At which pressure does the minimum direct gap of Al2GaSbAs2 (I-4m2) reach 1.221 eV, within 0.020 eV? Answered by PBE calculations in VASP 6.6.1. The settings are limited to 0, 2, 4 and 6 GPa.

Run 1, at 0 GPa, gives 0.745 eV.

Since the first run already sat at an end of the range and came out too low, the search can only move the other way. 4 GPa gives 1.098 eV.

By a linear estimate the target lies at about 5.4 GPa. Next run at 6 GPa, the nearest setting: 1.220 eV.

This is within tolerance, and the search ends after three runs.